At what biaxial strain in the (0001) plane does the density of TiNiO3 (R3c) reach 5.18 g/cm³, within 0.01 g/cm³? Calculations with rigid-ion Morse in LAMMPS are used to answer this. Calculations are available only at -2, -1, 0, +1 and +2 %.

The search begins at +2 %, with a result of 4.92 g/cm³. The value so far is too low. Since stretching a crystal usually lowers its density, the next setting is 0 %, which gives 5.05 g/cm³. A straight line through the two latest runs meets the target at roughly -2.0 %. The next run is therefore at -2 %, the nearest available setting, giving 5.18 g/cm³. This meets the target of 5.18 g/cm³ within the tolerance, and no further runs are needed.

The following table collects every run described above, ordered as they were carried out.

```json
[
  {"strain (%)": 2, "density (g/cm³)": 4.92},
  {"strain (%)": 0, "density (g/cm³)": 5.05},
  {"strain (%)": -2, "density (g/cm³)": 5.18}
]
```